Tuning the lattice thermal conductivity at 300 K of BeTe (zinc blende) by pressure

The aim here is a lattice thermal conductivity at 300 K of 93.6 W/(m K) for BeTe (zinc blende), accurate to 0.5 W/(m K), and the setting to vary is the pressure. All runs use PBEsol in VASP. We should keep in mind that runs can only be made at the following settings: 0, 0.5, 1, 1.5 and 2 GPa.

We begin at 0 GPa and obtain 86.2 W/(m K). The first run used a setting at one end of the available range, and its value came out too low. Only settings on one side remain, so the next run uses 1 GPa. It gives 91.3 W/(m K). The straight line through the two most recent results crosses the target close to 1.45 GPa. So we run at 1.5 GPa, the nearest setting, and get 93.3 W/(m K). This result is within the tolerance, so the search is finished.

The table below lists every run described above, in the order in which they were made.

| pressure (GPa) | lattice thermal conductivity at 300 K (W/(m K)) |
|---|---|
| 0 | 86.2 |
| 1 | 91.3 |
| 1.5 | 93.3 |